The question here is which of 10 crystals of space group I4/mmm reaches a mean nearest-neighbour distance of 3.066 Å, give or take 0.040 Å. We calculated the mean nearest-neighbour distance one candidate at a time, using PBEsol in VASP.

The table below lists the mean atomic mass of each candidate, which we already know.

| candidate | mean atomic mass (u) |
|---|---|
| ScAg2 | 87 |
| La3Hg | 154 |
| Al2Ga | 41 |
| HfCd3 | 129 |
| TiBe12 | 12 |
| BaN2 | 55 |
| Ge2SnO3 | 52 |
| Pb5S4O | 118 |
| La4Pt3O10 | 77 |
| NbAl2 | 49 |

For crystals of space group I4/mmm, a higher mean atomic mass usually goes along with a larger mean nearest-neighbour distance, based on earlier results. This helped us choose the next candidate. For La3Hg, our first candidate, we get a mean nearest-neighbour distance of 3.419 Å. Since this is too high, the next candidate should have a lower mean atomic mass. We chose HfCd3 (129 u) and got 3.039 Å. That is close enough, so this is the one.